The goal is to find, among 12 crystals that contain yttrium, a crystal with an effective electron mass of 1.19 mₑ. A deviation of 0.04 mₑ is accepted. The effective electron mass of each candidate is computed separately with WC in SIESTA. The geometries used here come from an earlier relaxation with r2SCAN.

For each candidate, the minimum direct gap is already available from earlier calculations. These values are collected in the following table.

| candidate | structure | minimum direct gap (eV) |
|---|---|---|
| Y2AlGa3N6 | Cm | 1.75 |
| KYZr2O6 | P4/mmm | 2.93 |
| KYHf2O6 | P4/mmm | 3.32 |
| YScInN3 | C2/m | 1.41 |
| YSc2InN4 | Pmm2 | 0.65 |
| LaLuY2O6 | Pm | 3.91 |
| Y2AlIn3N6 | Cm | 0.50 |
| LuYScAlO6 | R3 | 4.40 |
| Y2GaInO6 | R3 | 2.89 |
| KYSn2O6 | P4/mmm | 2.07 |
| Y3Sc2InN6 | P3m1 | 1.06 |
| YGa3N4 | Cm | 1.67 |

Earlier results for crystals that contain yttrium show that those with a larger minimum direct gap mostly have a larger effective electron mass. This trend guides the choice of candidates. Candidate one is KYSn2O6. Its calculated effective electron mass is 0.21 mₑ. The value is below the target. The next candidate needs a larger minimum direct gap. LuYScAlO6 has 4.40 eV and gives 1.95 mₑ. The target is estimated at a minimum direct gap of about 3.38 eV by a straight line through the last two points, and KYHf2O6, with 3.32 eV, is the closest remaining choice. It gives 0.49 mₑ. From a linear estimate through the last two points, the target lies at a minimum direct gap of about 3.84 eV. LaLuY2O6, at 3.91 eV, comes closest and returns 1.16 mₑ. This matches the target of 1.19 mₑ within the tolerance. It is the crystal that was sought.